Which biaxial strain in the (0001) plane gives AlAuO2 (P6_3/mmc) a mean nearest-neighbour distance of 1.9692 Å, within 0.0007 Å? We find out by calculation with PBEsol in GPAW. Only the settings -1, -0.5, 0, +0.5 and +1 % are open to us.

The starting point is 0 %. There the value is 1.9759 Å. So far the value is too high. We know that stretching a crystal usually moves its atoms apart. The search therefore moves to -0.5 %. The result is 1.9726 Å. The last two runs define a straight line. That line hits the target at roughly -1.02 %. The run at -1 %, the nearest setting, gives 1.9692 Å. That result is close enough to the target of 1.9692 Å. The search stops here.

All runs so far are collected below in the order in which they were carried out.

```
strain (%),mean nearest-neighbour distance (Å)
0,1.9759
-0.5,1.9726
-1,1.9692
```